At which pressure does the lattice parameter a of YGa2N3 (Cm) reach 12.270 Å, within 0.010 Å? I answer this question with calculations using PBE in SIESTA. Calculations are available only at the following settings: 0, 2.5, 5 and 7.5 GPa.

At 0 GPa, the starting point, the result is 12.436 Å.

It is known that pressure usually shortens the lattice parameters. With the current value too high, this points me towards 2.5 GPa, where the result is 12.352 Å.

Drawing a straight line through the two most recent points, I expect the target at about 4.9 GPa. The nearest setting I can use is 5 GPa, giving 12.269 Å.

This lies within the tolerance of the target, so I end the search here, after three runs.